Crystals that contain tin screened for a target shear modulus

Which of 11 crystals that contain tin has a shear modulus of 13 GPa, within 3 GPa? We calculate the shear modulus for one candidate at a time. Each run uses SevenNet-0 in SevenNet 0.13.0.

The formation energy of each candidate was calculated earlier. The next table gives these values.

| candidate | structure | formation energy (eV/atom) |
|---|---|---|
| LiSn2BiO6 | R3 | -1.5907 |
| LiNi3Cu3Sn | Amm2 | -0.0595 |
| Ca6GeSnO2 | Fm-3m | -1.6327 |
| Au5PdSn6 | P-3m1 | -0.2512 |
| Ba4ZrSn3O12 | Im-3m | -2.5057 |
| CuAg11Sn4 | Pm | -0.0179 |
| GeSnO4 | Cmmm | -1.6375 |
| ZrGe2SnO8 | Cmmm | -2.0165 |
| AlInGeSnO6 | R3 | -1.7802 |
| Mg3Si2Ge2SnN8 | P1 | -0.6613 |
| Sr2SnPbO6 | P4mm | -1.9275 |

For crystals that contain tin, earlier results link two properties. A higher formation energy mostly comes with a lower shear modulus. We pick candidates with this in mind.

The first calculation is for LiSn2BiO6. It gives 53 GPa. The result is above the target. The next candidate should have a higher formation energy. We take Mg3Si2Ge2SnN8, whose formation energy is -0.6613 eV/atom. It gives 65 GPa. With Mg3Si2Ge2SnN8, the result moved in the wrong direction. The rule of thumb failed here. Other factors besides the formation energy must matter. The search goes on. We are above the target. Next is CuAg11Sn4, with a higher formation energy of -0.0179 eV/atom. Its result is 11 GPa. The value agrees with 13 GPa within the tolerance. So this crystal is the one we wanted.